Search for a density of states near the Fermi level target among films with (100) faces that contain silicon

Problem: which of 14 films with (100) faces that contain silicon has a density of states near the Fermi level of 0.339 states/eV per atom within 0.020 states/eV per atom? The density of states near the Fermi level is calculated one candidate at a time with r2SCAN in VASP. Earlier calculations give the following values of mean nearest-neighbour distance for the candidates.

| candidate | crystal structure | film | mean nearest-neighbour distance (Å) |
|---|---|---|---|
| TaWMoSi6(100) | Fmm2 | 6.8 Å | 2.547 |
| PdPtSiGe(100) | Pmn2_1 | 7.2 Å | 2.401 |
| NiRuSiGe(100) | P2_1 | 4.6 Å | 2.332 |
| Co3Ni2Si10(100) | C2/m | 10.9 Å | 2.271 |
| W2MoSi6(100) | Fmmm | 4.5 Å | 2.531 |
| NiIrSi2(100) | Pmn2_1 | 3.4 Å | 2.222 |
| NbWSi2Ge2(100) | C2/m | 4.1 Å | 2.527 |
| Hf3Si2(100) | P4/mbm | 3.5 Å | 2.622 |
| ZrTiSi3Ge(100) | C2 | 4.3 Å | 2.484 |
| PdPtSi(100) | I-4m2 | 10.1 Å | 2.424 |
| CoNiSi2(100) | P2_1 | 13.2 Å | 2.263 |
| Si2GeSnC2(100) | I-4m2 | 6.9 Å | 2.003 |
| BaPtSi3(100) | I4mm | 4.4 Å | 2.616 |
| Ti2NiIrSi2(100) | Pmn2_1 | 3.7 Å | 2.401 |

Earlier results for films with (100) faces that contain silicon show that those with a larger mean nearest-neighbour distance mostly have a higher density of states near the Fermi level. This guides the choice of the next candidate.

The first candidate is NiRuSiGe(100), with a density of states near the Fermi level of 0.574 states/eV per atom. Too high. Next: CoNiSi2(100), with a smaller mean nearest-neighbour distance (2.263 Å). Result: 0.306 states/eV per atom. A linear estimate gives about 2.271 Å for the mean nearest-neighbour distance required. Among the candidates not yet calculated, Co3Ni2Si10(100) is closest at 2.271 Å. Its result is 0.349 states/eV per atom. Co3Ni2Si10(100) meets the target with 0.349 states/eV per atom.